# Picking one of the crystals that contain copper by its density

I was looking for one among 13 crystals that contain copper with a density of 7.845 g/cm³, to within 0.200 g/cm³. Each candidate was calculated in turn in VASP 6.6.1 using r2SCAN.

Each candidate's mean atomic mass was known in advance and is given here.

| candidate | structure | mean atomic mass (u) |
|---|---|---|
| Nb2CuRu | P4/mmm | 87.61 |
| InCuSi2O6 | R3 | 33.05 |
| CuAgC4N6 | Amm2 | 25.29 |
| CuAgAu4Sn6 | P3m1 | 139.30 |
| ZnCu2GeTe4 | Aem2 | 96.94 |
| Al4NiCuPt2 | Cmmm | 77.54 |
| AlGaCu2Te4 | I-4 | 91.77 |
| Ga2CuAgSe4 | I-4 | 78.34 |
| TiCu4GeSe3S3 | Cm | 58.98 |
| RbCuO | I4/mmm | 55.00 |
| In2Cu | CdI2 type | 97.73 |
| Ga2Cu2Te3S | Pc | 85.17 |
| ZnCuO2 | P3m1 | 40.23 |

Earlier results for crystals that contain copper showed that those with a higher mean atomic mass mostly had a higher density, so I used that to guide the choice.

1. First I calculated TiCu4GeSe3S3. Its density was 4.926 g/cm³.
2. The result was below the target, so the next candidate needed a higher mean atomic mass. I chose In2Cu (97.73 u), which gave 7.899 g/cm³.

The result was within the tolerance, so the search among the crystals ended here after two runs.